The task is to find which of 9 films with (010) faces has a work function of 3.64 eV, within 0.04 eV. The work function is calculated for one candidate at a time, with PBEsol in GPAW. Previous calculations provide the mean nearest-neighbour distance of all candidates. The table below lists them.

```
candidate       crystal structure    film  mean nearest-neighbour distance (Å)
NiPtGe2(010)               P2_1/m   7.2 Å                                 2.37
Ti2AlSi3(010)                Amm2   5.4 Å                                 2.56
TiIrO4(010)                  Cmmm   6.5 Å                                 1.90
HfNb2MoC4(010)               C2/m   6.3 Å                                 2.09
Nb2AsP(010)                    Pc   9.6 Å                                 2.49
TiSi(010)                    Cmmm   6.2 Å                                 2.62
Al2CoPt(010)               Pmc2_1  15.5 Å                                 2.42
NbMnP(010)                   Pnma   7.1 Å                                 2.37
TaWSi3Ge(010)                Amm2   9.2 Å                                 2.58
```

The choice of candidates is guided by earlier results. For films with (010) faces, those with a larger mean nearest-neighbour distance mostly have a smaller work function.

Nb2AsP(010) is calculated first. It gives 4.02 eV.

The target is lower than this. A larger mean nearest-neighbour distance is needed. TiSi(010), with 2.62 Å, yields 3.64 eV.

TiSi(010) gives 3.64 eV, close enough to 3.64 eV. No further candidate is needed.